Calculations with PBE+D4 in CP2K are used to find the pressure at which SiC (P6_3mc) attains a lattice parameter a of 3.059 Å, to within 0.002 Å. Calculations are available only at the settings 0, 3, 6 and 9 GPa.

At 0 GPa, the initial run gives 3.072 Å. The value obtained so far is too high. Since pressure usually shortens the lattice parameters, the next run uses 6 GPa, which gives 3.045 Å.

By a linear estimate through the last two points, the target lies at about 2.9 GPa. The next run therefore uses 3 GPa and gives 3.058 Å. The result therefore matches the target of 3.059 Å within the tolerance, and no further runs are needed.